**Search over biaxial strain in the (001) plane for the strain normal to the plane of Ge8Se7S (Pm)**

Calculations with rev-vdW-DF2 in VASP were used to find the biaxial strain in the (001) plane at which the strain normal to the plane of Ge8Se7S (Pm) came to 0.578 %, to within 0.070 %. Runs were available for -2.4, -1.2, +1.2 and +2.4 %, and only for these.

The search began at +2.4 %, which gave -0.958 %. The value so far was too low. Because a crystal that is stretched in a plane usually gets thinner across it, the next run used -1.2 %, which gave 0.396 %. The last step went the right way but not far enough, so -2.4 %, further on, was run next. It gave 0.731 %. No setting met the tolerance. The target of 0.578 % lay between the results for the neighbouring settings -2.4 % and -1.2 %, but neither was close enough. The closest was -2.4 %, with 0.731 %, and a straight line between the two results reached the target at about -1.9 %.

The following table records every run in the order it was made.

<table>
<tr><th>strain (%)</th><th>normal strain (%)</th></tr>
<tr><td>2.4</td><td>-0.958</td></tr>
<tr><td>-1.2</td><td>0.396</td></tr>
<tr><td>-2.4</td><td>0.731</td></tr>
</table>